I wanted to find the biaxial strain in the (0001) plane at which WS2 (P6_3/mmc) has a band gap of 0.83 eV (tolerance 0.01 eV), so I ran Elk 10.4.9 with LDA at several settings. I should mention that the geometries were relaxed beforehand with PBE+D3(BJ). Runs are possible only at -3, -1.5, 0, +1.5 and +3 %.

At 0 %, the first result was 0.80 eV. That is too low, and from one run I couldn't tell which way to go, so I tried +1.5 % next. It gave 0.79 eV. Following a straight line through the last two results, I expected the target near −4.5 %. So I tried −3 %, the nearest setting, and got 0.87 eV. The results at −3 % and 0 % enclose the target, and a run at −1.5 % between them gave 0.83 eV. This is close enough to 0.83 eV, and the search ended with that run.